To find the strain along [100] under uniaxial stress that brings the density of Al2CoRh (P4/mmm) to 6.921 g/cm³ (within 0.005 g/cm³), I ran a series of RPBE calculations with SIESTA 5.4.2. The choice is limited to -1.5, -0.75, 0, +0.75 and +1.5 %, so any answer has to be one of those.

At -1.5 % the result is 7.013 g/cm³. At this point the result is too high. The physics helps here: stretching a crystal usually lowers its density. So 0 % is the sensible next step, and it returns 6.961 g/cm³. The linear estimate through the last two runs is about +1.15 %. Running the nearest setting, +1.5 %, gives 6.909 g/cm³. Since 0 % and +1.5 % bracket the target, I tried +0.75 %, which lies between them. That gives 6.935 g/cm³. No setting hits the target. The neighbouring settings +0.75 % and +1.5 % give results on either side of 6.921 g/cm³, but neither is within the tolerance. The closer one is +1.5 %, with 6.909 g/cm³. A straight line between the two results reaches 6.921 g/cm³ at about +1.15 %.